Calculations with r2SCAN, performed with VASP, are used to establish at which pressure the density of Ba4NbInO8 (C2/m) comes to 6.638 g/cm³ within 0.030 g/cm³. The settings open to calculation are restricted to 0, 3, 6 and 12 GPa.

The first run, at 12 GPa, gives 6.899 g/cm³. The value obtained so far is too high. Since pressure raises the density, the next run is made at 3 GPa, which gives 6.485 g/cm³. From a straight line through the two most recent results, the target is expected at about 6.3 GPa. At 6 GPa, the closest setting available, 6.633 g/cm³ is obtained. The deviation from the target of 6.638 g/cm³ is within the tolerance, so the search stops here, after three runs in all.

For reference, the runs are summarised below in the sequence in which they were made.

```
pressure (GPa)  density (g/cm³)
12                        6.899
3                         6.485
6                         6.633
```